# Locating a target Young's modulus among crystals of space group P2_13

Which of 8 crystals of space group P2_13 has a Young's modulus of 265.45 GPa, within 8.00 GPa? We answer this by calculating candidates one by one with PBE in the unnamed plane-wave code. For each candidate the volume per atom is already known from earlier calculations. These values are collected below.

| candidate | volume per atom (Å³) |
|---|---|
| RuGe | 14.634 |
| MnSi | 11.527 |
| ZrSO | 15.791 |
| CoSi | 10.872 |
| FeSi | 11.000 |
| IrSi | 13.539 |
| HfSO | 15.546 |
| ZrTeO | 18.831 |

The choice is guided by a trend seen in earlier results for crystals of space group P2_13: a larger volume per atom mostly comes with a lower Young's modulus.

1. A first calculation for ZrTeO yields a Young's modulus of 100.70 GPa.
2. That falls short, so a crystal with a smaller volume per atom is next. For RuGe, with a volume per atom of 14.634 Å³, we find 202.27 GPa.
3. Following a straight line through the previous two results leads to a volume per atom of about 12.023 Å³, so the next candidate is MnSi, at 11.527 Å³. It gives 348.41 GPa.
4. Joining the two most recent results by a straight line, the target should lie at a volume per atom of roughly 13.291 Å³. We therefore try IrSi (13.539 Å³) and obtain 227.57 GPa.

Here the search comes to an end without success. According to the guiding rule and the values computed so far, the wanted crystal should have a volume per atom from 11.527 Å³ to 13.539 Å³, but no untried candidate lies in that range. The nearest result was that of IrSi, 227.57 GPa.